For W (bcc), we search for the biaxial strain in the (001) plane that brings the volume per atom to 15.294 Å³, allowing a deviation of 0.040 Å³. All runs use EAM in LAMMPS 22 Jul 2025. Only the following settings are available for runs: -4.5, -3, -1.5 and 0 %.

A first calculation at 0 % yields 15.850 Å³. The value so far is too high. Since stretching a crystal usually gives it more volume, the next setting should be -3 %. The run at -3 % gives 15.310 Å³. This result is close enough to the target of 15.294 Å³, and we stop here after two runs.